### Log: band gap of AlGa4In3As8 (Pm) as a function of share of In replaced by Sc

Goal: a band gap of 5.9 eV for AlGa4In3As8 (Pm), within 0.1 eV, by tuning the share of In replaced by Sc. Calculations: M06-HF in VASP 6.6.1. The crystal structures had been relaxed with HSE06 before these calculations. For this, I am restricted to runs at 0, 33.3, 66.7 and 100 %.

First setting tried: 33.3 %. Result: 5.5 eV. The value is below the target. To find out which way to move, I ran 100 %, which gives 5.9 eV. That matches 5.9 eV within tolerance. Done.